We want the mean nearest-neighbour distance of ZrGeO4 (I-4m2) to come to 1.938 Å, give or take 0.002 Å, by changing the biaxial strain in the (110) plane. Each run is a calculation with LDA in VASP. Only the following settings are available for runs: 0, +1.5, +3 and +4.5 %.

At 0 %, the starting point, the result is 1.916 Å. Our current result is too low. We know that stretching a crystal usually moves its atoms apart, and this tells us to move to +1.5 %. There the value is 1.927 Å. From a straight line through the last two points we estimate +3.0 %. The closest setting available is +3 %, giving 1.938 Å. The value falls within the tolerance, so no further runs are needed. In all, the search took three runs.